Finding the strain along [0001] under uniaxial stress that gives NbN (WC type) a chosen uniaxial stress

Using VASP with PBE, we search for the strain along [0001] under uniaxial stress at which the uniaxial stress of NbN (WC type) equals −3.213 GPa within 0.700 GPa. The runs are restricted to -1, -0.5, +0.5 and +1 %, and no other settings can be used.

Starting at +1 %, we obtain 6.809 GPa. At this stage the value is too high. We know that more stretching needs more tensile stress, so we move to −0.5 % and obtain −3.538 GPa. That is within the tolerance, so the search finishes after two runs.